Among 12 lead-doped crystals, a crystal is sought with a substitution energy of 4.350 eV, within a tolerance of 0.200 eV. The substitution energy of each candidate is calculated in turn with PET-OMat-S, using UPET.

The candidates, together with their distances to the site's neighbours from earlier calculations, are listed below.

| candidate | crystal structure | defect | mean distance to neighbours (Å) |
|---|---|---|---|
| In5As2P3 | Imm2 | Pb-doped, cell of 30 atoms | 2.73 |
| AlGa2N3 | P6_3mc | Pb-doped, cell of 36 atoms | 2.23 |
| Sc3InN | Pm-3m | Pb-doped, cell of 35 atoms | 3.18 |
| Ti3In | P6_3/mmc | Pb-doped, cell of 24 atoms | 2.98 |
| Al3InN4 | Pm-3m | Pb-doped, cell of 32 atoms | 2.17 |
| Mg2ScGa3O8 | Cm | Pb-doped, cell of 28 atoms | 2.20 |
| AlIn4P5 | R3m | Pb-doped, cell of 30 atoms | 2.66 |
| Al3Rh2Ru | P4/mmm | Pb-doped, cell of 24 atoms | 2.70 |
| GaInCdSe4 | I-4 | Pb-doped, cell of 35 atoms | 2.82 |
| FeCo | CsCl type | Pb-doped, cell of 32 atoms | 2.61 |
| LuInAu2 | Heusler | Pb-doped, cell of 32 atoms | 3.09 |
| Ba2In2O5 | Ima2 | Pb-doped, cell of 36 atoms | 2.30 |

Earlier results for lead-doped crystals show that those with a larger distance to the site's neighbours mostly have a lower substitution energy, and this guides the choice of candidates.

The first calculation, for Pb-doped LuInAu2, gives a substitution energy of 0.667 eV. Since the value falls short of the target, the next candidate should have a smaller distance to the site's neighbours. The choice falls on Pb-doped Mg2ScGa3O8 (2.20 Å), which gives 4.300 eV. Accordingly, this is the crystal that was looked for, and no further candidates need be examined.